## Adjusting share of Se replaced by S to bring HfPtSe4 (single layer) to a target band gap

For HfPtSe4 (single layer) I look for the share of Se replaced by S that brings the band gap to 0.943 eV, give or take 0.030 eV, using PW91 in SIESTA. The geometries come from an earlier relaxation with PBEsol. Runs are possible at 0, 12.5, 62.5, 87.5 and 100 % only, so I have to work with those points.

At 12.5 % the first run gives 0.736 eV. That is too low, and one run does not tell me which way to move, so I try 62.5 % next. It gives 0.943 eV. This is close enough to 0.943 eV, and the search ends.